This entry records a search over biaxial strain in the (001) plane for Sr2NbAlO6 (P4/mmm). The target is a volume per atom of 11.77 Å³, within 0.03 Å³, and each run is an LDA calculation in Quantum ESPRESSO. The available runs cover -1.6, -0.8, 0, +0.8 and +1.6 % and nothing in between.

The first run, at 0 %, gives 11.64 Å³. At this point the value was too low, and it is known that stretching a crystal usually gives it more volume. Following that, I tried +0.8 %, which gave 11.77 Å³. This lies close enough to the target of 11.77 Å³, and I stopped after two runs.